### Finding a target ionisation energy among films with (110) faces that contain carbon

Calculations with PBEsol in VASP, one candidate at a time, should find which of 10 films with (110) faces that contain carbon has an ionisation energy of 3.3 eV within 0.1 eV. For each candidate, the mean nearest-neighbour distance is already known from earlier calculations:

```
candidate      crystal structure                     film  mean nearest-neighbour distance (Å)
BC2N(110)                 P222_1                   12.8 Å                               1.5037
HfC(110)             zinc blende                    7.1 Å                               2.0940
InB3P4C8(110)                  –  11 Å, In at the surface                               1.6946
BPC2(110)                 P222_1                    8.6 Å                               1.6276
HfSi2C3(110)              Cmc2_1                   14.9 Å                               1.9006
GaB3P4C8(110)                  –  11 Å, Ga at the surface                               1.6791
NaC(110)                I4_1/acd                    4.7 Å                               1.8742
TaC(110)             zinc blende                    6.8 Å                               2.0228
Li4PC2N3(110)               Amm2                    6.0 Å                               1.5859
SiCO4(110)                C222_1                   13.3 Å                               1.3966
```

The choice follows a trend from earlier results for films with (110) faces that contain carbon: those with a larger mean nearest-neighbour distance mostly have a lower ionisation energy.

For TaC(110), the first candidate, the calculated ionisation energy is 4.3 eV. Since the value is too high, we choose HfC(110), with a larger mean nearest-neighbour distance of 2.0940 Å. The calculation gives 3.4 eV. The crystal thus fulfils the condition, and the search ends after two runs.